The task is to find which of 12 crystals that contain zirconium has a Debye temperature of 325.04 K, to within 20.00 K. Calculations with PET-OMAD-S in UPET 0.3.1 give the Debye temperature of one candidate at a time.

For each candidate, earlier calculations already provide the mean nearest-neighbour distance. The following table summarises these values.

| candidate | mean nearest-neighbour distance (Å) |
|---|---|
| ZrTi2C3 (Immm) | 2.18 |
| ZrTiC2 (P4/mmm) | 2.24 |
| ZrNi2Sn (Heusler) | 2.70 |
| ZrHf2TiN4 (Cmmm) | 2.20 |
| ZrHf2CN2 (P3m1) | 2.24 |
| ZrSi (Pnma) | 2.59 |
| Zr3HfCN3 (Pm-3m) | 2.28 |
| ZrHfSi2O8 (I-4m2) | 1.71 |
| ZrV2B6 (R-3m) | 1.94 |
| ZrHf2N4 (R3m) | 2.10 |
| Zr3HfNi4Sn4 (P-43m) | 2.62 |
| ZrIn3N4 (Pm-3m) | 2.33 |

Earlier results for crystals that contain zirconium show that those with a larger mean nearest-neighbour distance mostly have a lower Debye temperature, and this guides the choice of the next candidate.

The first candidate is ZrHfSi2O8, and its Debye temperature is 634.70 K. The value lies above the target, and ZrHf2TiN4, with a larger mean nearest-neighbour distance of 2.20 Å, comes next. The calculation yields 553.48 K. That is too high, so the next candidate has a larger mean nearest-neighbour distance: ZrSi, at 2.59 Å. It gives 505.39 K. Too high, so we pick a crystal with a larger mean nearest-neighbour distance. The choice is ZrNi2Sn, at 2.70 Å, which gives 311.54 K. This matches the target of 325.04 K, and the search stops after four runs.